To find which of 11 crystals of space group Cm reaches a density of 8.98 g/cm³ (within 0.20 g/cm³), candidates were run one by one with PBEsol in VASP 6.6.1. Already available for all candidates is the mean atomic mass, shown below.

| candidate | mean atomic mass (u) |
|---|---|
| ScAl4Ga3N8 | 29.63 |
| Sn3Pb3TeSe2S3 | 113.29 |
| Al5In3Sb4As2P2 | 73.64 |
| Cs3Mg3BrCl8 | 55.68 |
| Ta3Nb3C2N4 | 75.13 |
| HfTi2Pb3O9 | 69.32 |
| Li2AsPSe4 | 54.46 |
| Ta2Nb4S15 | 57.83 |
| La2Ga11In | 82.83 |
| Li4As3PSe8 | 57.20 |
| GeSn4Te2S3 | 89.88 |

Earlier results for crystals of space group Cm show that those with a higher mean atomic mass mostly have a higher density. This guides the choice of candidates.

ScAl4Ga3N8 was calculated first and gives 4.37 g/cm³. Since the result falls short, HfTi2Pb3O9 is chosen for its higher mean atomic mass of 69.32 u. Result: 8.90 g/cm³. This is the crystal the search was looking for, so it ends here.